For ZnCu (CsCl type) I wanted the pressure at which the elastic constant C12 reaches 149 GPa, within 2 GPa. I searched for it with PBEsol calculations in Quantum ESPRESSO. The available settings are 0, 2.5, 5 and 10 GPa. No runs are possible between or beyond these values.

I began with a run at 0 GPa and got 138 GPa.

Starting from the extreme setting gave a result below the target, so there was only one direction left to go. I moved to 5 GPa, and the result was 161 GPa.

The last two runs put the target at about 2.4 GPa on a straight line. At 2.5 GPa, the nearest available setting, I got 149 GPa.

Since this lies within the tolerance, no further runs were needed. The search took three runs in total.